To find which of 11 films that contain indium comes within 0.1 eV of an ionisation energy of 5.5 eV, I ran PBEsol in VASP for one candidate at a time. The band gap for each candidate, from earlier calculations:

```
candidate          crystal structure   film  band gap (eV)
GaInS2(100)                   Pmn2_1  9.4 Å           1.27
Ga2InSb3(100)                  I-4m2  8.8 Å           0.46
GaInCu2O4(11-20)               P-3m1  6.3 Å           0.54
InS(001)                        Pnnm  3.9 Å           1.40
ScInO3(11-20)                    R3m  5.1 Å           1.94
GaIn2Sb3(100)                  I-4m2  9.0 Å           0.47
GaIn4SbAs4(11-20)                R3m  6.5 Å           0.28
InSb(110)                zinc blende  4.6 Å           1.03
InB2P3(100)                     Imm2  3.4 Å           1.48
Sc2AlInN4(11-20)                R-3m  4.7 Å           0.42
NaInSe2(11-20)                  R-3m  9.9 Å           0.99
```

Earlier results for films that contain indium point to a rule that holds for most of them: a larger band gap goes with a higher ionisation energy. The candidates were picked on that basis.

For InSb(110), the first candidate, the result is 4.8 eV. Since the value is too low, the next choice is InS(001), whose band gap is larger at 1.40 eV. The result is 5.6 eV. That meets the target of 5.5 eV, and the search stops after two runs.